For Al2SeS (P-6m2), we search for the biaxial strain in the (0001) plane that gives a minimum direct gap of 1.686 eV within 0.050 eV, calculating each setting with PBE+D3(BJ) in VASP 6.6.1. Keep in mind that calculations are available only at 0, +1.5, +3 and +4.5 %, so the answer has to be one of these settings.

The first run, at 0 %, gives 2.353 eV. Result of the first run, at an extreme setting: too high. Settings on one side are therefore excluded, and +1.5 % is run next. It gives 2.060 eV.

The linear estimate through the last two runs is about +3.4 %. At +3 %, the nearest setting available, the result is 1.708 eV. The target is met within the tolerance, and the search is complete.